This search looks for the thickness of a film with (100) faces that brings the density of states near the Fermi level of NiRu (C2/m) to 1.379 states/eV per atom. A deviation of up to 0.030 states/eV per atom is accepted. All runs use LDA in Quantum ESPRESSO 7.5. Only the settings 4.2, 8.3, 12.5 and 16.7 Å were available for the runs.

At 12.5 Å, the calculation yields 1.284 states/eV per atom. This undershoots the target. To learn which way to move, we try 4.2 Å. The result is 1.732 states/eV per atom. The target lies between the results at 4.2 Å and 12.5 Å. The next run is at 8.3 Å, between them. It gives 1.359 states/eV per atom. The tolerance is met, and the search stops after three runs.